## Adjusting share of Al replaced by In to reach a target shear modulus for AlSiCN (P3m1)

MACE-MPA-0+D3(BJ) calculations in MACE 0.3.16 are used to find the share of Al replaced by In at which AlSiCN (P3m1) has a shear modulus of 132.15 GPa, to within 3.00 GPa. Calculations can be done at 0, 33.3, 66.7 and 100 % only.

Initial setting 66.7 % gives 96.44 GPa. Below target. To find the direction, a second run at 0 %: 133.09 GPa. This is within the tolerance, so the search ends. An interpolation between runs gives about 1.7 % for exactly 132.15 GPa.